The goal is a volume per atom of 9.433 Å³ for Mg2ZnO3 (P-3m1), with a tolerance of 0.005 Å³, and the setting we vary is the strain along [0001] under uniaxial stress. Each run is a PBEsol calculation in VASP. The set of possible runs is limited to -1.5, -1, -0.5 and 0 %.

So first we try 0 %. That gives 9.472 Å³. The current value is too high. It is known that stretching a crystal usually gives it more volume. Following that, the next setting is -0.5 %, with a result of 9.445 Å³. We're closer but still short of the target, so we go on to -1 %. That gives 9.418 Å³. Here we run out of settings. The target, 9.433 Å³, falls between the results for -1 % and -0.5 %, which sit next to each other in the list, yet both miss the tolerance. The nearest is -0.5 % with 9.445 Å³, and a linear estimate between them puts the target at roughly -0.72 %.